**Search over biaxial strain in the (001) plane for a target volume per atom in SnPb2TeS2 (Immm)**

This report covers a search for the biaxial strain in the (001) plane that gives SnPb2TeS2 (Immm) a volume per atom of 26.7 Å³ within 0.1 Å³, based on PBEsol calculations in GPAW. The search is confined to -4.5, -3, -1.5 and 0 %, since runs are possible at these settings only.

Run 1 at 0 %: 27.3 Å³. The result so far is too high, and stretching a crystal usually gives it more volume. On that basis the search continues with -1.5 %, which returns 26.7 Å³. That meets the target of 26.7 Å³ within the set tolerance, so no further runs are needed.